For Ge7Pb (P3m1), the pressure giving a volume per atom of 23.73 Å³ within 0.08 Å³ is located with PET-OMAD-S calculations in UPET. Runs are restricted to 0, 1, 2, 3 and 4 GPa, and no other settings can be used.

A first run is made at 0 GPa, giving 24.89 Å³. It is known that pressure lowers the volume per atom. With the current value too high, 2 GPa was therefore chosen next, and 24.05 Å³ was obtained. The linear estimate based on the last two runs is 2.8 GPa. Taking the nearest available setting, 3 GPa, yields 23.68 Å³. With this, 23.73 Å³ is matched within the tolerance after three runs, and the search is closed.